Using VASP and PBE, we sought the biaxial strain in the (100) plane at which the strain normal to the plane of Ti2Al3Ru3 (P-4m2) comes to −1.3 %, with a tolerance of 0.2 %. We can run at -1.6, -0.8, +0.8 and +1.6 % and at no other setting.

At +1.6 %, the starting value is −2.4 %. The current value is too low. A crystal that is stretched in a plane usually gets thinner across it, so +0.8 % is the next choice, and it gives −1.2 %. The result is within tolerance, which ends the search after two runs. Between the runs, an interpolation puts exactly −1.3 % near +0.867 %.